Which of 13 films that contain fluorine has an electron affinity of 1.429 eV, within 0.200 eV, is examined here with PBEsol in GPAW 26.7.0, the electron affinity being calculated for one candidate at a time.

Values of the band gap are available from earlier calculations for all candidates and are collected in the table below.

```
candidate        crystal structure                    film  band gap (eV)
Cs2SiF6(110)                 Fm-3m                   9.4 Å           6.51
Cd3Br4F2(100)               I4/mmm                   4.0 Å           1.69
NaZnF3(001)                   Pnma                   8.1 Å           3.68
BaCa2F6(10-10)               P-3m1                  10.5 Å           5.74
CsHF2(100)                  I4/mcm                   9.2 Å           6.36
AlF3(10-10)                   R-3c                   5.7 Å           6.00
NaAsF6(001)                  Fm-3m                   4.0 Å           5.42
BaZnAsF(100)                P4/nmm                   6.3 Å           0.60
K2MgH2F2(001)               I4/mmm                  19.9 Å           3.58
CrF3(10-10)                   R-3c                   4.3 Å           1.04
Cs3H3Br2F4(100)                  –  9 Å, Br at the surface           4.02
CdF2(110)                 fluorite                  21.0 Å           2.75
CaHgF4(010)                   Cmmm                  11.1 Å           1.96
```

Earlier results for films that contain fluorine show that those with a larger band gap mostly have a smaller electron affinity. This trend was used to guide the choice of candidates.

A value of 4.611 eV is found for the first candidate, CdF2(110).

To lower the result, a crystal with a larger band gap is selected: Cs2SiF6(110) (6.51 eV). Its calculation yields 1.348 eV.

The target of 1.429 eV is reached within the tolerance, and the search was completed after two runs with this crystal.